**Matching a target mean nearest-neighbour distance within crystals of two elements**

Which of these 9 crystals of two elements has a mean nearest-neighbour distance of 2.11 Å, within 0.05 Å? I calculate the mean nearest-neighbour distance one candidate at a time, with PBEsol in GPAW.

The table gives the known mean atomic mass of every candidate.

```
candidate	structure	mean atomic mass (u)
CsSn	Cmcm	126
Al3Ag	Cmmm	47
SnS2	P6_222	61
PtPb4	P4/nbm	205
Ni4N	P-43m	50
PdP2	C2/c	56
TlBi2	P6/mmm	207
Co7Ru	P4/mmm	64
HfO2	Pbca	70
```

Earlier results for crystals of two elements show that those with a higher mean atomic mass mostly have a larger mean nearest-neighbour distance. I use this to choose candidates. TlBi2 comes first. It gives 3.28 Å. The result is above the target, so the next pick has a lower mean atomic mass. That is HfO2, with 70 u, and it gives 2.09 Å. This crystal meets the target. Done after two runs.